For Be2Si (antifluorite), the biaxial strain in the (001) plane giving an in-plane stress of 1.432 GPa within 0.100 GPa is sought through r2SCAN calculations in VASP 6.6.1. Runs are available at -1, -0.5, +0.5 and +1 % and at no intermediate values.

The first run, at −0.5 %, gives −0.717 GPa.

Physical reasoning sets the next step: more stretching needs more tensile stress. As the value is too low, the search continues at +0.5 % and obtains 0.668 GPa.

Following a straight line through the latest pair of runs points to roughly +1.05 %. The calculation at +1 % returns 1.380 GPa.

This value is within the tolerance, and the search stops here after three runs.

Below, the runs appear in the order in which they were made.

```
strain (%)  in-plane stress (GPa)
−0.5                       −0.717
0.5                         0.668
1                           1.380
```